Matching a chosen minimum direct gap within a set of crystals that contain sulfur

Which of these 16 crystals that contain sulfur reaches a minimum direct gap of 0.30 eV, to within 0.05 eV? To find out, we run r2SCAN+D3(BJ) calculations in VASP, one crystal after another. The geometries going into these calculations come from a prior relaxation with PBE+D3(BJ). We already have the mean atomic mass of all candidates. Here it is:

| candidate | mean atomic mass (u) |
|---|---|
| In4TeSe2S (P3m1) | 97.1 |
| SnS2 (CdI2 type) | 60.9 |
| Bi2S3 (Pnma) | 102.8 |
| GaInS2 (P-3m1) | 62.2 |
| In4TeSeS2 (P3m1) | 91.2 |
| In4Se3S (R3m) | 91.0 |
| SiSnSe2S2 (Pm) | 61.5 |
| In4Se3S (Cm) | 91.0 |
| Sb4Te5S (Pm) | 115.7 |
| Ga4In4Se5S3 (P3m1) | 76.8 |
| Sn2SeS3 (Pmn2_1) | 68.8 |
| SnS2 (Fd-3m) | 60.9 |
| Sn3Se5S (R3) | 87.0 |
| Bi2S3 (R-3m) | 102.8 |
| Bi4Se5S (Pm) | 126.3 |
| SnS2 (P6_3mc) | 60.9 |

Earlier results for crystals that contain sulfur show that those with a higher mean atomic mass mostly have a smaller minimum direct gap. This guides which candidate to try next.

Our first calculation is for GaInS2, with a result of 1.44 eV.

The result is above the target. Next is Sb4Te5S, whose mean atomic mass is higher at 115.7 u, and it comes out at 0.32 eV.

This is the crystal we were looking for, and the search ends here.